Choosing the biaxial strain in the (100) plane that gives AlInSbAs (Pmm2) a target volume per atom

Let us find the biaxial strain in the (100) plane at which AlInSbAs (Pmm2) reaches a volume per atom of 28.49 Å³, to within 0.04 Å³. We try settings one at a time, calculating each with SevenNet at the SevenNet-0+D3(BJ) level. Only the settings -0.75, 0, +0.75 and +1.5 % are open to us, so we work with these.

At 0 %, the first calculation gives 28.57 Å³. With the result too high, we use a piece of physics: stretching a crystal usually gives it more volume. That puts the next setting at -0.75 %, and the calculation gives 28.37 Å³. Settings -0.75 % and 0 % sit next to each other and bracket the target of 28.49 Å³, but both results fall outside the tolerance. So there is no setting to report, only the closest one, 0 %, which gives 28.57 Å³. Interpolating linearly between the two gives an estimate of about -0.30 %.